## Matching a desired density within a set of crystals that contain nitrogen

Among 9 crystals that contain nitrogen, I looked for one with a density of 13.2 g/cm³ within 0.4 g/cm³, calculating the density with PBEsol in VASP for one candidate at a time.

The candidates and their known mean atomic masses are shown in the table below.

| candidate | structure | mean atomic mass (u) |
|---|---|---|
| GaAl3N4 | Cmc2_1 | 25.8 |
| Ta2N | P3m1 | 125.3 |
| BN | P3m1 | 12.4 |
| H18C8N4O5 | C2 | 7.2 |
| AlIn2N3 | Cmc2_1 | 49.8 |
| Ba2N | R-3m | 96.2 |
| Al3Ga5N8 | Cm | 33.9 |
| MoN2 | P4/mbm | 41.3 |
| AlGa7N8 | P3m1 | 39.2 |

The choice of candidates was guided by earlier results for crystals that contain nitrogen, in which a higher mean atomic mass was mostly accompanied by a higher density.

The first candidate was BN, for which I obtained a density of 3.5 g/cm³. Since the result is below the target, the next candidate was Ba2N, with a higher mean atomic mass of 96.2 u. This gave 4.7 g/cm³. With the result too low, I selected Ta2N, which has a higher mean atomic mass of 125.3 u. It yielded 15.8 g/cm³. After three runs, the search ends without a match. The results so far, together with the rule that guided the search, place the wanted crystal at a mean atomic mass between 96.2 u and 125.3 u, yet none of the untried candidates falls in that interval. The closest value I obtained was 15.8 g/cm³, for Ta2N.